**Determination of the biaxial strain in the (001) plane at which GaP (zinc blende) attains a specified density**

The biaxial strain in the (001) plane at which the density of GaP (zinc blende) reaches 4.21 g/cm³, within 0.01 g/cm³, is sought. It is determined by calculations with PBEsol in VASP. No settings other than -1, 0, +1 and +2 % are available for runs.

The first run, at 0 %, gives 4.17 g/cm³. A value that is too low has been obtained up to this point. Given that stretching a crystal usually lowers its density, the next run is made at −1 %. The result is 4.21 g/cm³. The target of 4.21 g/cm³ is thus reached within the tolerance, and the search ends here.